The question to be answered is at which biaxial strain in the (100) plane the density of Ga2AsP (Cm) reaches 4.89 g/cm³, within 0.01 g/cm³. It is answered by calculations with r2SCAN in VASP. It is assumed that runs are possible at -3, -2, -1 and 0 % and at no other settings.

The search is begun at -1 %, where 4.82 g/cm³ is found. The next setting is fixed by the observation that stretching a crystal usually lowers its density. As the present value is too low, the run is made at -2 %. It gives 4.89 g/cm³. The result agrees with the target within the tolerance, so the search is stopped after two runs.